This search goes through 14 crystals that contain oxygen looking for a band gap of 4.646 eV (tolerance 0.200 eV). Each candidate is calculated on its own, using LDA in GPAW. The structures used here were relaxed with r2SCAN first. The mean atomic mass of each candidate is already known:

```
candidate         structure  mean atomic mass (u)
Lu4Ti3O12               R-3                    54
Ba2SnPbO6            P4/mmm                    70
HfO2               fluorite                    70
LaAlO3     cubic perovskite                    43
MgSiO3                 C2/c                    20
IrRuO4                 Cmmm                    60
Cu2As2O7               C2/m                    35
Y2TaAs3O               Immm                    86
W3MoO12                Pmmm                    52
ZrGeO4               P2_1/c                    38
Li3PO4                 Pnma                    14
WSO2                 P4/mmm                    62
Si3SnO8                Cmmm                    28
Ba2ZrTiO6             Fm-3m                    51
```

Among crystals that contain oxygen, a higher mean atomic mass mostly goes with a smaller band gap in earlier results. We use that to guide the choice. The first run is Lu4Ti3O12, giving 2.649 eV. Too low, so we chose Cu2As2O7, with a lower mean atomic mass of 35 u. It gives 0.000 eV. Not what the rule of thumb predicted: Cu2As2O7 is further off. Mean atomic mass isn't everything here. On to the next. With the result too low, we chose Li3PO4, whose mean atomic mass of 14 u was lower. Its calculation gave 5.906 eV. Drawing a straight line through the two latest points suggests a mean atomic mass near 18 u. So next is MgSiO3 (20 u): 4.659 eV. This is the crystal we were looking for, found after four runs.